## Exercise: tuning the mean nearest-neighbour distance of LiBr (rock salt) through the pressure

We want the pressure at which LiBr (rock salt) has a mean nearest-neighbour distance of 2.71 Å. A deviation of up to 0.01 Å is acceptable. The calculations use PW91 in Quantum ESPRESSO. Runs are possible only at the settings 0, 1.5, 3 and 6 GPa.

A first calculation at 0 GPa yields 2.75 Å.

We have a value that is too high. It is known that pressure usually brings the atoms closer together. That points the search toward 1.5 GPa. With 1.5 GPa we obtain 2.71 Å. This is within the tolerance. The search ends here.